Searching among crystals of space group Cm for a given minimum direct gap

Which of 13 crystals of space group Cm reaches a minimum direct gap of 1.83 eV, within 0.10 eV? To answer this, the minimum direct gap is calculated with PBEsol in Quantum ESPRESSO, one candidate after another. The table below gives the formation energy of the candidates, taken from earlier calculations.

```json
[
  {"candidate": "AlSbN2", "formation energy (eV/atom)": -0.454},
  {"candidate": "Cd4HgTe5", "formation energy (eV/atom)": -0.318},
  {"candidate": "YGa5N6", "formation energy (eV/atom)": -0.685},
  {"candidate": "ZnCd3S4", "formation energy (eV/atom)": -0.660},
  {"candidate": "MgZn3Hg2Te6", "formation energy (eV/atom)": -0.349},
  {"candidate": "Ga3InN4", "formation energy (eV/atom)": -0.421},
  {"candidate": "Be3CdTe4", "formation energy (eV/atom)": -0.286},
  {"candidate": "HfTiO4", "formation energy (eV/atom)": -3.333},
  {"candidate": "Al3InAs3P", "formation energy (eV/atom)": -0.399},
  {"candidate": "Al4InSb5", "formation energy (eV/atom)": -0.113},
  {"candidate": "Ba3TiAl2O8", "formation energy (eV/atom)": -2.878},
  {"candidate": "YAl2GaO6", "formation energy (eV/atom)": -2.831},
  {"candidate": "MgGe2SnN4", "formation energy (eV/atom)": -0.196}
]
```

Among crystals of space group Cm, a higher formation energy has mostly gone together with a smaller minimum direct gap in earlier results, which provides a guide for the search.

The search begins with Cd4HgTe5, whose minimum direct gap comes out as 0.30 eV. With the value too low, the next choice is YAl2GaO6, which has a lower formation energy of -2.831 eV/atom and gives 3.29 eV. Because the value exceeds the target, YGa5N6 is tried next, since its formation energy of -0.685 eV/atom is higher. It returns 1.79 eV. This crystal thus meets the target of 1.83 eV, which concludes the search.